RuO2 (rutile): finding the biaxial strain in the (001) plane that gives the wanted volume per atom

Target: a volume per atom of 10.108 Å³ for RuO2 (rutile), within 0.020 Å³. To get there, the biaxial strain in the (001) plane is changed and each run is calculated in the unnamed code with r2SCAN+SOC. We can set up runs at -2.25, -1.5, -0.75 and 0 % and at no other setting.

First run at 0 %: 10.399 Å³. Stretching a crystal usually gives it more volume. With the value too high, that points to −0.75 % as the next setting. Result: 10.299 Å³. A straight line through the last two runs reaches the target at about −2.18 %. The nearest available setting is −2.25 %, which gives 10.097 Å³. That is within the tolerance of the target, so the search stops here.